Using the unnamed code with r2SCAN+rVV10, candidates from 12 crystals that contain titanium are calculated one by one until the density matches 8.171 g/cm³ within 0.300 g/cm³. Known in advance is the mean atomic mass of each candidate, as listed here:

```
candidate    structure  mean atomic mass (u)
TiTaTe2Se2       P-6m2                106.99
TiFeCl6             R3                 39.55
ZrTi5            P-62m                 55.09
SrTiNiAs2        I-4m2                 68.80
TiV4RuW2O20         Pm                 37.16
ScTi2BiO6           R3                 44.57
TiPtSi            Pnma                 90.34
TiAlCuPt         F-43m                 83.37
Ti2InN        P6_3/mmc                 56.14
ZrTiCo2Bi2       P-4m2                112.49
TiPdGe           P-62m                 75.64
TiSi2C3           P3m1                 23.34
```

Earlier results for crystals that contain titanium show that those with a higher mean atomic mass mostly have a higher density, and this guides the choice. As a first candidate, TiSi2C3 gives 3.650 g/cm³. That is too low, so the next candidate should have a higher mean atomic mass: TiPdGe, with 75.64 u. It gives 8.157 g/cm³. Since the result lies within the tolerance, the search is over and this crystal is the one sought.